**Selection of a crystal from crystals that contain oxygen by its electronic permittivity**

The question is which of 12 crystals that contain oxygen has an electronic permittivity of 4.496, within 0.050. The electronic permittivity is calculated for one candidate at a time with PBEsol in VASP 6.6.1. For each candidate, band gap is already known from earlier calculations and is listed here:

```
candidate   structure  band gap (eV)
NaNbO3            R-3            4.1
LaNbGe2O8       I-4m2            2.5
BaSrTi2O6        Imm2            2.0
Y2HfTiO7           Cm            4.2
Sr2LaTaO6         R-3            3.6
SnSb2O6         P-31m            1.0
BaSrNbAlO6      F-43m            3.1
Ca2ZrTiO6        P4mm            2.9
ZrCO4        I4_1/amd            4.2
Ba2CaWO6         I4/m            2.9
LaAlO3           Imma            3.7
Ca2HfTiO6      P4/mmm            1.7
```

Earlier results for crystals that contain oxygen indicate that those with a larger band gap mostly have a lower electronic permittivity, and the choice was guided by this.

Starting with SnSb2O6, a value of 5.338 is found. This is too high, so a crystal with a larger band gap is taken next: LaNbGe2O8, with a band gap of 2.5 eV. It gives 4.915. A straight line through the last two results puts the target at a band gap of about 4.0 eV. Of the remaining candidates, NaNbO3 comes nearest (4.1 eV), and it gives 4.006. From a straight line through the two most recent results, a band gap of about 3.2 eV is expected to meet the target. BaSrNbAlO6, with 3.1 eV, is nearest among those left and yields 4.795. Taking the last two results as a straight line, the target corresponds to a band gap of roughly 3.5 eV. Sr2LaTaO6 (3.6 eV) is the nearest remaining candidate, and 4.491 is obtained for it. This crystal meets the tolerance and is the one that was looked for.